## The volume per atom of InP (wurtzite) as a function of biaxial strain in the (0001) plane

Using PET-OMAD-S+D3(BJ) in UPET, we look for the biaxial strain in the (0001) plane at which InP (wurtzite) reaches a volume per atom of 25.0 Å³, allowing a deviation of 0.1 Å³. We cannot choose the setting freely, because runs are possible only at -2, -1, 0, +1 and +2 %.

The first run, at 0 %, gives 24.7 Å³. Our current result is too low. We know from physics that stretching a crystal usually gives it more volume. This points to +1 % as the next setting, and the calculation gives 25.0 Å³. This result is close enough to the target of 25.0 Å³, and the search stops after two runs.